# Screening crystals with the wurtzite structure by electronic permittivity

Which of 8 crystals with the wurtzite structure reaches an electronic permittivity of 4.237, within 0.100, is settled by calculation. With r2SCAN+D3(BJ)-ATM in the unnamed plane-wave code, the candidates are treated one at a time. The following table gives, for each candidate, the minimum direct gap obtained in earlier calculations.

```
candidate	minimum direct gap (eV)
GaP	1.8
MgS	4.2
ZnS	2.8
AlP	2.9
BN	9.0
CdS	1.7
MgTe	3.2
GaN	2.4
```

In earlier results for crystals with the wurtzite structure, the crystals whose minimum direct gap is larger mostly have an electronic permittivity that is lower. This trend guides the choice. Starting with GaN, we find an electronic permittivity of 5.396. To bring the value down, we move to a larger minimum direct gap and take MgTe, at 3.2 eV. The calculation gives 4.960. Joining the last two results by a straight line, we expect the target at a minimum direct gap of about 4.5 eV. Among those left, MgS (4.2 eV) is nearest and gives 3.762. Taken as a whole, the search leads to a plain conclusion. According to both the results and the rule that steered the search, a crystal meeting the target of 4.237 would need a minimum direct gap between 3.2 eV and 4.2 eV. None of the remaining candidates has a minimum direct gap in that range, so no further run followed the three runs already made. Of the crystals computed, MgS came closest, with 3.762.